The question is which of 13 crystals that contain aluminium has a formation energy of −0.3407 eV/atom, within 0.0400 eV/atom. The formation energy is calculated with MACE-MPA-0 in MACE, for one candidate at a time. The following table collects known values. It lists the mean nearest-neighbour distance of each candidate, as found in earlier calculations.

```
candidate     structure  mean nearest-neighbour distance (Å)
Al3Ga2Sb2As3        R3m                                 2.52
Al5Sb4As            I-4                                 2.59
Al6S7            P2_1/m                                 2.40
AlNi               P3m1                                 2.45
Al2In2As3P           Pm                                 2.49
TaCrAlC          P6_3mc                                 2.20
Zn4Al7Ga            R3m                                 2.58
AlBi3O6            Imm2                                 2.09
Zr3Al3NiCu2       P-62m                                 2.59
Al2CoRu          P4/mmm                                 2.53
Al3Ga2AsP4          R3m                                 2.39
YAlN2            P4/mmm                                 2.29
Al4Ge              R-3m                                 2.48
```

Among crystals that contain aluminium, the mean nearest-neighbour distance and the formation energy mostly rise together. So a larger mean nearest-neighbour distance points to a higher formation energy. This guides the next choice.

The search begins with Zn4Al7Ga, which gives 0.0560 eV/atom.

The result is too high. The next candidate is Al4Ge, with a smaller mean nearest-neighbour distance of 2.48 Å. It gives 0.2967 eV/atom.

The result for Al4Ge moved away from the target. This goes against the rule of thumb. So the mean nearest-neighbour distance is not all that counts. The search goes on. Since the result exceeds the target, the next choice is TaCrAlC, whose mean nearest-neighbour distance of 2.20 Å is smaller. It yields −0.3737 eV/atom.

So this crystal meets the target of −0.3407 eV/atom. The search stops.